This experiment searches 11 crystals that contain tungsten for an effective electron mass of 0.39 mₑ, with a tolerance of 0.05 mₑ. The effective electron mass of each candidate is obtained separately with LDA in GPAW. No relaxation was performed at this stage. The structures had already been relaxed with PBEsol. For each candidate, the band gap is already available from previous calculations, as follows.

```
candidate  structure  band gap (eV)
ZrWMoO8           Cm           2.72
WSe3          P2_1/c           0.33
Ba2MgWO6       Fm-3m           2.82
HfWO5         Pmc2_1           0.55
WSe3          P4/ncc           0.40
BaCaWMoO8        I-4           3.61
WS3             Cmce           0.65
WMoS6           P2_1           0.96
WO3           P2_1/c           1.13
TiWO5         Pmc2_1           0.67
WMoPb2O8         I-4           2.64
```

The choice is guided by earlier results for crystals that contain tungsten: in most of them, a larger band gap is accompanied by a larger effective electron mass.

1. Candidate 1: ZrWMoO8. Result: 0.83 mₑ.
2. This is too high, so a crystal with a smaller band gap is taken next: WMoPb2O8, with 2.64 eV. It gives 1.07 mₑ.
3. The result for WMoPb2O8 moved away from the target, contrary to the working rule, so the band gap is not all that counts. The search continues. Since the value lies above the target, WO3 is chosen for its smaller band gap of 1.13 eV. Its result is 0.40 mₑ.

This crystal meets the target of 0.39 mₑ, which concludes the search after three runs.